The question was at which strain along [010] under uniaxial stress YSc2N3 (C2/m) would have a transverse strain of 0.33 %, to within 0.03 %. Calculations with LDA in VASP were used to answer it. For this question, the available settings were -1.5, -0.75, +0.75 and +1.5 %, and each run used one of these values.

The search began at -0.75 %, with a result of 0.16 %. At this point the value was too low. From physics, a crystal that is stretched in one direction usually shrinks across it. Following this, -1.5 % was run next and gave 0.31 %. Since this lay within the tolerance, no further runs were needed, and two runs had been made in total.